**Finding the strain along [1-100] under uniaxial stress that gives WN (WC type) a chosen density**

The aim was to find the strain along [1-100] under uniaxial stress that brings the density of WN (WC type) to 16.319 g/cm³, within 0.008 g/cm³. I calculated it with PBEsol in VASP. Calculations are possible at -1, -0.5, 0, +0.5 and +1 % only, and at no other setting.

At 0 %, the first run gives 16.261 g/cm³. So far the value is too low. Since stretching a crystal usually lowers its density, I moved to −1 %, which gives 16.342 g/cm³. A straight line through the two latest runs points to about −0.72 %. The nearest available setting is −0.5 %, where I obtained 16.302 g/cm³. Between the adjacent settings −1 % and −0.5 %, the results bracket 16.319 g/cm³, but both miss it by more than the tolerance. The closest is −0.5 %, which gives 16.302 g/cm³. Interpolating linearly, I would expect 16.319 g/cm³ at about −0.71 %.